Which of 14 crystals of space group Pmn2_1 has a mean nearest-neighbour distance of 2.7972 Å, within 0.0300 Å? The mean nearest-neighbour distance is calculated with PBEsol in CP2K 2026.2, one candidate at a time.

For every candidate, the mean atomic mass is known in advance:

| candidate | mean atomic mass (u) |
|---|---|
| IrGeP | 99 |
| Hg2SeS | 128 |
| BaZrGe2 | 93 |
| NiCuAgSn | 87 |
| NiRuSi2 | 54 |
| ZrTiSi2 | 49 |
| Ba2CdHgO4 | 81 |
| NbVO5 | 32 |
| TiTaSiGe | 82 |
| Cd2SeS | 84 |
| HfTiO4 | 48 |
| HfGeO4 | 53 |
| ZrSiO4 | 31 |
| LaTiSi2 | 61 |

For crystals of space group Pmn2_1, earlier results indicate that the mean nearest-neighbour distance is mostly larger where the mean atomic mass is higher, which informs the choice of candidate.

1. The first candidate is NiRuSi2, with a mean nearest-neighbour distance of 2.3367 Å.
2. BaZrGe2 follows, as its mean atomic mass of 93 u is higher and the last result was too low. The result is 2.8130 Å.

The search is complete, since this crystal's result is within the tolerance.